For HgSe (zinc blende), I searched for the biaxial strain in the (001) plane that brings the mean nearest-neighbour distance to 2.684 Å ± 0.001 Å. All runs used r2SCAN in VASP. In this setup, runs are possible only at 0, +1.5, +3 and +4.5 %.

At +1.5 %, the first result was 2.688 Å.

So far the result is too high. It is known that stretching a crystal usually moves its atoms apart. On that basis I continued with 0 %, which gave 2.682 Å.

I found no setting that gives 2.684 Å within the tolerance. The settings 0 % and +1.5 % are adjacent, and their results lie on either side of the target without reaching it. Of the two, 0 % comes closest with 2.682 Å. Interpolating linearly, the target would be reached at about +0.5 %.